**A crystal with a target effective electron mass from a set of crystals that contain tin**

One candidate at a time, r2SCAN+rVV10 calculations in VASP 6.6.1 give the effective electron mass of 10 crystals that contain tin, until one reaches 0.230 mₑ within 0.009 mₑ. The underlying structures come from a prior relaxation with PBEsol. Each candidate's minimum direct gap, as obtained in earlier calculations, is given in the table.

```
candidate   structure  minimum direct gap (eV)
HfSiSn2O8        Cmm2                    2.659
Si2GeSnO8        Pmmm                    3.081
HfSnPb2O6      P4/mmm                    2.951
BaSn3Pb2O9     P4/mmm                    2.395
Si3Ge4Sn3          Cm                    0.472
Sn3N4          P6_3/m                    0.498
GeSn3O8          Immm                    1.692
Sr2SnO4        I4/mmm                    3.984
CsLiSnN2        P-4m2                    1.103
SnC3O8             C2                    3.544
```

For crystals that contain tin, earlier results show minimum direct gaps and effective electron masses rising together in most cases, and the choice of candidates follows this. BaSn3Pb2O9 comes first and gives 0.251 mₑ. This is too high, so a crystal with a smaller minimum direct gap is next: CsLiSnN2, at 1.103 eV. It gives 0.228 mₑ. The result is within tolerance, and the search ends with this crystal after two runs.